Here we want to know what biaxial strain in the (0001) plane brings the volume per atom of ZnBeSe2 (R3m) to 20.08 Å³, within a tolerance of 0.02 Å³. Each step is a calculation with PET-MAD-S 1.6 using UPET. Before you choose, check which settings are available. The calculations exist only for 0, +0.5, +1 and +1.5 %.

Starting at 0 %, the result is 19.93 Å³.

So far the value is too low. Since stretching a crystal usually gives it more volume, the next setting should lie on the side this points to, so we try +0.5 %. It gives 20.08 Å³. Here the result matches the target of 20.08 Å³ within the tolerance, and the search ends.